The aim is to find which of 10 crystals of the Cu3Au type has a transverse speed of sound of 2.117 km/s, to within 0.070 km/s. The transverse speed of sound is calculated with PET-MAD-S 1.6 in UPET 0.3.1, one candidate at a time.

The following table lists the volume per atom of the candidates, drawn from calculations carried out earlier.

| candidate | volume per atom (Å³) |
|---|---|
| Cd3Pd | 18.6 |
| Al3Rh | 14.0 |
| GaPt3 | 14.9 |
| TaRh3 | 14.5 |
| InCu3 | 13.8 |
| LuPd3 | 16.6 |
| AlPt3 | 14.8 |
| Al3Ag | 16.1 |
| InPt3 | 16.2 |
| ZrIn3 | 22.4 |

Earlier results for crystals of the Cu3Au type show that those with a larger volume per atom mostly have a lower transverse speed of sound. This trend, which holds for crystals of the Cu3Au type, guides the choice of candidates. The first candidate is Al3Rh, with a transverse speed of sound of 3.436 km/s. Since the result exceeds the target, LuPd3 is chosen next for its larger volume per atom of 16.6 Å³. Its value is 2.080 km/s. This crystal matches the target within the tolerance and is the one sought.